**Which of the films that contain magnesium meets the band gap target**

Among 15 films that contain magnesium, one with a band gap of 2.58 eV, within 0.10 eV, is sought. Each candidate gets its own PBEsol calculation in VASP. From earlier calculations, mean nearest-neighbour distance for each candidate is as follows.

| candidate | crystal structure | film | mean nearest-neighbour distance (Å) |
|---|---|---|---|
| MgZn2O3(110) | – | 9 Å, Mg at the surface | 2.03 |
| Y2MgC2(11-20) | P-6m2 | 5.6 Å | 2.23 |
| MgCuAg(0001) | – | 13 Å, Mg at the surface | 2.69 |
| Mg3ZnO4(110) | P4/mmm | 4.2 Å | 2.10 |
| Ca2Mg4Ge3(111) | – | 11 Å, Ca at the surface | 2.78 |
| MgS(110) | rock salt | 20.1 Å | 2.54 |
| Mg4ZnO5(110) | C2/m | 11.3 Å | 2.00 |
| MgZnCd2S4(010) | Cm | 10.0 Å | 2.38 |
| MgZnO2(001) | – | 8 Å, Zn at the surface | 2.11 |
| Mg2Pb(111) | antifluorite | 12.0 Å | 2.91 |
| MgPb(100) | C2/m | 21.9 Å | 3.14 |
| MgAl2Si2(11-20) | P-3m1 | 6.1 Å | 2.55 |
| LaMg2TaO6(11-20) | R-3 | 5.6 Å | 1.93 |
| MgGeO3(001) | C2/c | 10.2 Å | 1.79 |
| Mg3Cd(111) | Cu3Au type | 7.6 Å | 3.10 |

Earlier results for films that contain magnesium show that those with a larger mean nearest-neighbour distance mostly have a smaller band gap. This guides the choice.

Starting with MgAl2Si2(11-20): 0.00 eV.

That is below the target, so the next candidate should have a smaller mean nearest-neighbour distance: MgGeO3(001), whose mean nearest-neighbour distance is 1.79 Å. It gives 2.58 eV.

Close enough to 2.58 eV, so this crystal is the one looked for.